Using Quantum ESPRESSO with PBEsol, we locate the strain along [0001] under uniaxial stress at which BaSrAu10 (P6/mmm) reaches a volume per atom of 21.11 Å³ to within 0.01 Å³. The available settings are limited to -1.6, -0.8, 0, +0.8 and +1.6 %.

The first run, at -1.6 %, gives 20.97 Å³. So far the result is too low. From physics, stretching a crystal usually gives it more volume. This points to -0.8 %, and the run gives 20.98 Å³. Since the previous step falls short, we proceed in the same direction to +0.8 %, which yields 21.06 Å³. A linear estimate from the last two runs places the target near +1.80 %. We run the closest available setting, +1.6 %, and obtain 21.11 Å³. The search therefore ends after four runs, since the result falls within the tolerance.

The table that follows gives each run described above, in chronological order.

```
strain (%),volume per atom (Å³)
-1.6,20.97
-0.8,20.98
0.8,21.06
1.6,21.11
```